We need the biaxial strain in the (110) plane that brings the mean nearest-neighbour distance of HfN (rock salt) to 2.249 Å, within 0.002 Å. Runs are made with PBEsol in VASP 6.6.1. The run grid is fixed at -1.2, 0, +1.2 and +2.4 %. Points between these settings cannot be run.

First run, at 0 %: 2.245 Å.

The last result was too low. The next step follows because stretching a crystal usually moves its atoms apart. It is +1.2 %, which gives 2.249 Å. This is within the tolerance. The search ends after two runs.